The question here is which strain along [001] under uniaxial stress brings the density of HfN (rock salt) to 13.689 g/cm³, within 0.010 g/cm³. I ran SevenNet-l3i5 in SevenNet 0.13.0 to find it. The available runs cover 0, +1, +2 and +3 % and nothing in between.

Starting at +3 %, I obtain 13.470 g/cm³. With the value too low, I used what is known from physics: stretching a crystal usually lowers its density. That pointed me to +1 %, and the run gave 13.616 g/cm³. A straight line through the last two runs reaches the target at about 0.0 %. The nearest setting available is 0 %, which gives 13.690 g/cm³. This lies close enough to the target of 13.689 g/cm³, and I stopped after three runs.

I list the runs below in the same order as I carried them out.

| strain (%) | density (g/cm³) |
|---|---|
| 3 | 13.470 |
| 1 | 13.616 |
| 0 | 13.690 |